The question is which strain along [001] under uniaxial stress brings the mean nearest-neighbour distance of CuPt3 (Pmmm) to 2.6514 Å, within 0.0040 Å. It is answered by PBE calculations carried out with VASP. Runs are available at -2.4, -1.2, 0, +1.2 and +2.4 % and at no intermediate or further settings.

The run at 0 % is the first and gives 2.7102 Å. The result so far is too high. Since stretching a crystal usually moves its atoms apart, the next run used -1.2 %, which gave 2.6824 Å. From the last two runs, a linear estimate gives roughly -2.5 %. The next run is therefore at -2.4 %, the nearest possible setting, and gives 2.6538 Å. This meets the target within the tolerance. The search stops here, with three runs made in total.